### Screening of crystals that contain indium for a target band gap

Which of 14 crystals that contain indium has a band gap of 0.53 eV, within 0.05 eV? Candidates were calculated one at a time using LDA in SIESTA. The geometries used were taken from prior relaxations with r2SCAN. The candidates and their known mean atomic mass were as follows.

| candidate | mean atomic mass (u) |
|---|---|
| Ga5InN6 (P3m1) | 46 |
| Ba2TaInO6 (Fm-3m) | 67 |
| YSc3In4N8 (P3m1) | 50 |
| InBSbAs (Pm) | 81 |
| InAlN2 (Pmn2_1) | 42 |
| AlGa3In2Sb6 (P3m1) | 100 |
| AlGa6InSb6As2 (Imm2) | 90 |
| AlIn3S6 (R3) | 56 |
| YSc2InN4 (C2/m) | 44 |
| Ga2InSb3 (I-4m2) | 103 |
| Y2ScIn3N6 (C2) | 54 |
| Ga3In5Pd4 (P-43m) | 101 |
| AlGa2InAs4 (P-4m2) | 73 |
| NaIn2AgSe4 (Pc) | 85 |

The choice was guided by earlier results for crystals that contain indium, among which a higher mean atomic mass mostly went with a smaller band gap.

The search started with Ba2TaInO6, which gave 4.04 eV.

Too high. The next candidate, Ga2InSb3, had a higher mean atomic mass (103 u) and gave 0.00 eV.

A linear estimate from the last two results placed the target near a mean atomic mass of 98 u. The closest remaining candidate, AlGa3In2Sb6 at 100 u, returned 0.00 eV.

Since the value fell short of the target, AlGa6InSb6As2 was chosen for its lower mean atomic mass of 90 u. The result was 0.00 eV.

The value was below the target. InBSbAs followed, with a lower mean atomic mass of 81 u, and yielded 0.00 eV.

With the result too low, the search moved to a lower mean atomic mass: AlGa2InAs4 (73 u), which gave 0.34 eV.

Result: no crystal found. The rule used for the search, together with the results obtained, indicated a mean atomic mass between 67 u and 73 u. None of the candidates not yet tried lay within those limits. The closest was AlGa2InAs4, at 0.34 eV. In total, six runs were made.